AuSbSeS (Amm2): pressure required for a target volume per atom

Calculations with PBE in CP2K 2026.2 serve to find the pressure at which the volume per atom of AuSbSeS (Amm2) equals 22.03 Å³ within 0.07 Å³. No settings other than 0, 0.5, 1 and 2 GPa were accessible to the calculations.

The initial run at 0 GPa yields 22.58 Å³. Since pressure lowers the volume per atom and the present value is too high, 1 GPa is the natural next setting. It yields 22.23 Å³.

A linear estimate from the last two runs puts the target near 1.57 GPa. The closest setting available is 2 GPa, which gives 21.90 Å³. The target of 22.03 Å³ lies between the results for the neighbouring settings 1 GPa and 2 GPa, yet neither comes within the tolerance. The closer is 2 GPa, with 21.90 Å³, and a straight line between the two results reaches the target at about 1.61 GPa.